Target surface energy: a search over films with (100) faces that contain tin

Which of 9 films with (100) faces that contain tin has a surface energy of 0.6 J/m², within 0.1 J/m²? The surface energy is calculated one candidate at a time with PET-OMat-S in UPET.

The mean nearest-neighbour distance of each candidate is known from earlier calculations:

```
candidate         crystal structure   film  mean nearest-neighbour distance (Å)
SnSb(100)                     I-4m2  6.1 Å                                3.125
Si2Sn(100)                   I4/mmm  5.0 Å                                2.645
MgSn2Pb2Se5(100)               Imm2  8.3 Å                                2.731
Cu3Sn(100)                     Pmmn  8.5 Å                                2.626
CuAg2Sn(100)                 Pmn2_1  9.5 Å                                2.805
AuPdSn8(100)                   C222  6.6 Å                                2.799
Sn(100)                    I4_1/amd  5.9 Å                                2.990
GeSnO4(100)                  Pmn2_1  9.3 Å                                1.912
Ni2CuSn(100)                   Ama2  6.4 Å                                2.565
```

For films with (100) faces that contain tin, a larger mean nearest-neighbour distance mostly goes with a lower surface energy. The choice of candidate follows this.

A first calculation on Cu3Sn(100) gives 1.0 J/m². The value is above the target, so we pick a larger mean nearest-neighbour distance. Sn(100) has 2.990 Å and gives 0.3 J/m². A linear estimate from the last two results gives a mean nearest-neighbour distance of about 2.834 Å. The closest remaining candidate is CuAg2Sn(100) (2.805 Å), which gives 0.6 J/m². This is the crystal sought. The search ends after three runs.